Calculations with GLLB-SC in GPAW are used to answer one question: at which strain along [0001] under uniaxial stress does TlGeI3 (R3m) reach a band gap of 1.57 eV, within 0.01 eV? Before these calculations, each structure had been relaxed with r2SCAN. Not every setting can be computed. The runs are limited to -0.8, 0, +0.8 and +1.6 %.

A first calculation at -0.8 % gives 1.50 eV. The opening run, at one extreme of the settings, fell short of the target. Because of this, only settings on one side are left. We try +0.8 % next and obtain 1.63 eV. Following the straight line through the last two runs leads to about +0.06 %. So the next run is at 0 %, which yields 1.57 eV. That is close enough to 1.57 eV, and we can stop here.

The table below lists every run described above, in the order in which it was made.

| strain (%) | band gap (eV) |
|---|---|
| -0.8 | 1.50 |
| 0.8 | 1.63 |
| 0 | 1.57 |